Calculations with HSE06 in the unnamed plane-wave code are used to determine the share of Cd replaced by Mg at which CdS (zinc blende) reaches a mean nearest-neighbour distance of 2.5472 Å, allowing a deviation of 0.0050 Å. Calculations are available only at 0, 16.7, 66.7, 83.3 and 100 %, so the answer can be given only in terms of these settings.

Starting at 83.3 %, the first run returns 2.4564 Å. With the value too low and only one point available, it is unclear which way the setting should move, so a further run is made at 100 %, where the result is 2.4521 Å. The change took the result further from the target, so the next calculation is made on the other side, at 66.7 %, and returns 2.4649 Å. Continuing in the same direction, since the last step did not go far enough, the next run at 16.7 % gives 2.5078 Å. The direction was right but the step was too small, so the search moves on to 0 %, where the result is 2.5487 Å. Since this agrees with the target of 2.5472 Å within the tolerance, no further runs are needed.